### Finding a mean nearest-neighbour distance match among crystals that contain germanium

Target: mean nearest-neighbour distance of 2.012 Å, tolerance 0.040 Å, among 12 crystals that contain germanium. Mean nearest-neighbour distance is computed per candidate, using SevenNet-0 in SevenNet 0.13.0.

Known mean atomic mass for each candidate:

| candidate | structure | mean atomic mass (u) |
|---|---|---|
| SiGeO4 | P-42_1m | 27 |
| CoNi2Ge6 | P-3m1 | 68 |
| Si5GeN8 | R-3m | 23 |
| NiGe | CsCl type | 66 |
| Ge4Te2SeS | C2/m | 82 |
| Al4GeO8 | C2/m | 24 |
| Ni2PdRuGe4 | Pm | 77 |
| RbKAl2Ge2O8 | P3 | 32 |
| Ge3P2N2 | Pm | 44 |
| Ta2Si3Ge | Amm2 | 86 |
| Si3GeO8 | Cmmm | 24 |
| ZrHfGe2O6 | R3m | 51 |

Earlier results on crystals that contain germanium show a trend: where mean atomic mass is higher, mean nearest-neighbour distance is mostly larger. Candidates are chosen with this in mind.

Starting with Al4GeO8, the mean nearest-neighbour distance comes out as 1.812 Å.

This lies below the target. A crystal with a higher mean atomic mass is tried next: RbKAl2Ge2O8, at 32 u. The result is 1.942 Å.

Result too low. Next candidate Ge3P2N2, mean atomic mass 44 u, higher than before. Result 2.019 Å.

This crystal meets the target within tolerance. The search stops here.